Matching a target minimum direct gap within a set of crystals of space group P4mm that contain oxygen

We searched 12 crystals of space group P4mm that contain oxygen for a minimum direct gap of 2.05 eV (within 0.09 eV). The minimum direct gap of each candidate was computed in turn with PBE in GPAW.

We start from the formation energy values of the candidates, which earlier calculations have already provided.

| candidate | formation energy (eV/atom) |
|---|---|
| BaCaSn2O6 | -2.12 |
| WMoO6 | -2.04 |
| NaNbSb2O6 | -1.66 |
| KYTaBiO6 | -2.35 |
| K2TaNbO6 | -2.59 |
| CaZrO3 | -3.20 |
| BaHfSO2 | -2.78 |
| Ta3NbO10 | -2.67 |
| MgTiO3 | -2.72 |
| KScTaBiO6 | -2.17 |
| HfTi2Pb3O9 | -2.34 |
| ZrTi2Pb3O9 | -2.34 |

Among crystals of space group P4mm that contain oxygen, a higher formation energy has mostly gone together with a smaller minimum direct gap in earlier results. This trend guides which candidate we try next.

We begin with WMoO6, whose minimum direct gap comes out at 0.16 eV. To bring the result up, we pick a crystal with a lower formation energy, namely MgTiO3 (-2.72 eV/atom), and obtain 3.20 eV. Following a straight line through the previous two results, the target lies at a formation energy of about -2.46 eV/atom. We therefore take KYTaBiO6, whose formation energy of -2.35 eV/atom is closest among the rest, and obtain 2.25 eV. Being above the target, this calls for a candidate with a higher formation energy. HfTi2Pb3O9, at -2.34 eV/atom, gives 2.71 eV. The rule of thumb fails for HfTi2Pb3O9, whose result moved away from the target. The formation energy is clearly not all that counts, but we keep going. Since the value is too high, the next candidate should have a higher formation energy. We chose BaCaSn2O6, with -2.12 eV/atom, and found 1.01 eV. Drawing a straight line through the last two points, we expect the target at a formation energy of roughly -2.25 eV/atom. KScTaBiO6, at -2.17 eV/atom, is the nearest of those remaining and gives 2.08 eV. This is close enough to 2.05 eV to satisfy the tolerance, and we take this crystal as the result.